### Finding the thickness of a hydrogen-capped film with (010) faces that gives Si3Sn (Fmm2) a set band gap

Using PBEsol in VASP 6.6.1, we searched for the thickness of a hydrogen-capped film with (010) faces giving a band gap of 0.311 eV for Si3Sn (Fmm2), to within 0.030 eV. Only the settings 4.8, 9.6, 14.4 and 19.2 Å were accessible to the calculations.

Starting at 14.4 Å, we obtained 0.414 eV. As the value was too high and the direction unclear, we made a second run at 4.8 Å. The result was 0.980 eV. The previous step led away from the target, so 19.2 Å came next. It gave 0.322 eV. The value was within the tolerance, which ended the search.